Using PBE in VASP, I searched for the share of Al replaced by Ga at which the lattice parameter c of Al3InO6 (R3) equals 13.82 Å, within a tolerance of 0.02 Å. As it stands, we can compute results at 0, 33.3, 66.7 and 100 % and at no other settings.

At 0 %, the first calculation gave 13.46 Å. 33.3 % was tried next, because the first run, made at the end of the range of settings, gave a value that was too low and left candidates on one side only. It gave 13.49 Å. The last step went the right way but not far enough, so I went further, to 100 %. It gave 13.90 Å. With the target between the values at 33.3 % and 100 %, I chose 66.7 % in between. It gave 13.82 Å. As this is within the tolerance, no further runs were needed. The search took four runs in total.